## Screening crystals of space group Imm2 by estimated Vickers hardness

The question was which of 9 crystals of space group Imm2 has an estimated Vickers hardness of 4.9 GPa, within 0.2 GPa. I calculated the estimated Vickers hardness one candidate at a time with r2SCAN in VASP. Here is the volume per atom for each candidate, taken from earlier calculations:

| candidate | volume per atom (Å³) |
|---|---|
| AlGa2As2P | 21.9 |
| In3Sb2As | 32.9 |
| Al3AsP2 | 21.2 |
| Ga2InAs2P | 23.6 |
| SiC3 | 8.1 |
| AlB2Sb3 | 21.6 |
| Al2InSb3 | 31.3 |
| Ga3AsP2 | 21.0 |
| In3AsP2 | 26.6 |

The guide here was a trend from earlier results for crystals of space group Imm2, in which a larger volume per atom mostly comes with a lower estimated Vickers hardness.

The first candidate was AlGa2As2P, and its estimated Vickers hardness came out as 7.5 GPa. Too high, so I picked Ga2InAs2P, whose volume per atom of 23.6 Å³ is larger. Its result was 6.4 GPa. A linear estimate from the last two results gives a volume per atom of about 25.9 Å³. The nearest candidate still left was In3AsP2 (26.6 Å³), which gave 4.9 GPa. This one fits, and the search ended after three runs.